**The lattice parameter c of TaMoN2 (Pmm2) as a function of share of N replaced by C**

We want to find the share of N replaced by C at which TaMoN2 (Pmm2) has a lattice parameter c of 2.889 Å, to within 0.004 Å. The calculations use PBEsol in the unnamed code. Only the settings 0, 16.7, 66.7, 83.3 and 100 % can actually be computed here.

We start at 16.7 % and get 2.906 Å.

The value is too high, and one run alone does not show the direction, so we add a run at 83.3 %. Result: 2.951 Å.

The value moved away from the target, so the next run is at 0 %, in the opposite direction, giving 2.888 Å.

That is within the tolerance, so the search ends here after three runs.